Crystals of two elements: search for a crystal with the required density of states near the Fermi level

The objective was a density of states near the Fermi level of 0.314 states/eV per atom, within 0.010 states/eV per atom, from one of 14 crystals of two elements. Candidates were calculated one after another in VASP 6.6.1 with PBE+D3.

The mean nearest-neighbour distance of each candidate was already known from earlier calculations and is listed below.

| candidate | structure | mean nearest-neighbour distance (Å) |
|---|---|---|
| RbBi | P4/mmm | 3.533 |
| CaPb3 | Cu3Au type | 3.468 |
| Cu3P | P6_3/mmc | 2.308 |
| BP | NiAs type | 2.160 |
| AgBi | P4/mmm | 3.183 |
| LaSb | rock salt | 3.248 |
| Au2Bi | P6_3/mmc | 2.884 |
| InAu | CsCl type | 2.997 |
| ZnAu | CsCl type | 2.741 |
| Li3Pb | Fm-3m | 2.846 |
| InAu | Cmmm | 2.840 |
| CdCu | P4mm | 2.652 |
| LaHg | CsCl type | 3.341 |
| SbO2 | rutile | 2.141 |

For crystals of two elements, earlier results indicated that the density of states near the Fermi level was mostly higher where the mean nearest-neighbour distance was larger. The search made use of this.

The first candidate was RbBi, with a density of states near the Fermi level of 0.410 states/eV per atom. Too high. The next candidate, LaHg, had a smaller mean nearest-neighbour distance (3.341 Å) and gave 1.408 states/eV per atom. For LaHg, the value went the wrong way despite the mean nearest-neighbour distance. Other factors evidently played a part, and the search went on. To bring the value down, a smaller mean nearest-neighbour distance was needed. SbO2, at 2.141 Å, was calculated and returned 0.318 states/eV per atom. The requirement was met, and no further crystals were examined.